There are 17 films with (11-20) faces to choose from. We want one with an electron affinity of 0.92 eV, give or take 0.20 eV. Each candidate is calculated in turn with HSE06@PBE in GPAW 26.7.0. Before these calculations, the structures had been relaxed with PBEsol.

Earlier calculations give the band gap of each candidate. The table lists them.

\begin{tabular}{lrrr}
\hline
candidate & crystal structure & film & band gap (eV) \\
\hline
MgZn2Te3(11-20) & P3m1 & 8.7 Å & 2.84 \\
Cs2HF(11-20) & R-3m & 8.6 Å & 3.12 \\
AlGaInP3(11-20) & P3m1 & 5.9 Å & 1.20 \\
GeSn2Te2Se(11-20) & P3m1 & 8.5 Å & 0.89 \\
Al2O3(11-20) & R3m & 9.0 Å & 5.11 \\
KNaF2(11-20) & R-3m & 8.7 Å & 6.76 \\
LiInS2(11-20) & – & 8 Å, S at the surface & 3.49 \\
NaInS2(11-20) & R-3m & 5.7 Å & 2.43 \\
CsBiHF5(11-20) & – & 8 Å, H at the surface & 5.52 \\
AlGaInAs3(11-20) & P3m1 & 4.1 Å & 2.34 \\
Si3Ge(11-20) & P3m1 & 7.7 Å, H-capped & 2.29 \\
CaMgS2(11-20) & R-3m & 7.7 Å & 3.31 \\
MgZn3Se2S2(11-20) & P3m1 & 3.9 Å & 4.06 \\
La2O3(11-20) & P-3m1 & 7.8 Å & 4.07 \\
Y2SO2(11-20) & P-3m1 & 5.6 Å & 3.26 \\
AlInSe3(11-20) & R3c & 10.0 Å & 1.64 \\
GaAlAs2(11-20) & P3m1 & 8.0 Å & 2.06 \\
\hline
\end{tabular}

For films with (11-20) faces, earlier results point one way. When the band gap is larger, the electron affinity is mostly smaller. That helps decide which candidate to try. First up is GaAlAs2(11-20), with an electron affinity of 3.66 eV. The result is above the target. We turn to a crystal with a larger band gap: Al2O3(11-20), at 5.11 eV. Its result is 2.94 eV. To bring the value down, we need a larger band gap. KNaF2(11-20) has 6.76 eV and gives 0.87 eV. The result is within the tolerance of the target value. This crystal is the answer.